Which biaxial strain in the (001) plane gives SrF2 (fluorite) the wanted mean nearest-neighbour distance

I want the biaxial strain in the (001) plane at which SrF2 (fluorite) has a mean nearest-neighbour distance of 2.4817 Å, to within 0.0010 Å. To find it, I run PBEsol calculations in VASP. I can only carry out calculations at -2.4, -1.6, -0.8 and 0 % and at no other setting.

Starting at -0.8 %, I get 2.4892 Å. With the value too high, I use the fact that stretching a crystal usually moves its atoms apart and pick -2.4 % next. This gives 2.4738 Å. A linear estimate from the last two runs puts the target at about -1.58 %. I use the nearest setting, -1.6 %, and obtain 2.4814 Å. This satisfies the tolerance, so no further run is needed.